Finding the share of Se replaced by S that gives In2TeSe (single layer) a target lattice parameter b

For In2TeSe (single layer), I searched for the share of Se replaced by S that brings the lattice parameter b to 21.58 Å ± 0.03 Å. All runs used PBEsol in SIESTA 5.4.2. In this setup, runs are possible only at 0, 33.3, 66.7 and 100 %.

I began with a run at 66.7 %, which gave 21.23 Å. With the value too low and only one run done, I chose 33.3 % as a probe. It gave 21.40 Å.

The direction was right, the step too small. At 0 % I obtained 21.58 Å. The result lies within the tolerance of the target, so no further runs are needed.